## Finding the biaxial strain in the (001) plane that gives HfTiO4 (Pmmm) a set density

At which biaxial strain in the (001) plane would the density of HfTiO4 (Pmmm) come to 6.82 g/cm³, within 0.02 g/cm³? We answered this with r2SCAN runs in VASP. The search was limited to the settings for which runs were possible, namely -2, -1, 0, +1 and +2 %.

Starting at -1 %, we obtained 7.12 g/cm³.

So far the value had been too high. As stretching a crystal usually lowers its density, the search continued at +1 %, where the result was 6.89 g/cm³.

A straight line through the last two runs reached the target at about +1.6 %. The nearest available setting was +2 %, which gave 6.78 g/cm³.

No setting met the tolerance. The target of 6.82 g/cm³ lay between the results for +1 % and +2 %, which are neighbouring settings, but neither was close enough. The closest was +2 %, at 6.78 g/cm³, and a straight line between the two results reached the target at about +1.6 %.